# Finding the strain along the line at right angles to a shortest lattice vector under uniaxial stress at which BiSb3Te4Se2 (single layer) reaches a target electron affinity

To find the strain along the line at right angles to a shortest lattice vector under uniaxial stress that gives BiSb3Te4Se2 (single layer) an electron affinity of 4.635 eV (within 0.008 eV), I ran a series of PBE calculations in CP2K 2026.2. Only the following settings can be run: -0.8, 0, +0.8 and +1.6 %.

I started at 0 %, which gives 4.522 eV. The result falls short of the target, but one point gives no direction. A run at +0.8 % gives 4.577 eV. Fitting a straight line to the last two runs gives roughly +1.64 %. Taking the nearest available setting, +1.6 %, the result is 4.634 eV. That counts as a match for the target, and the search is finished after three runs.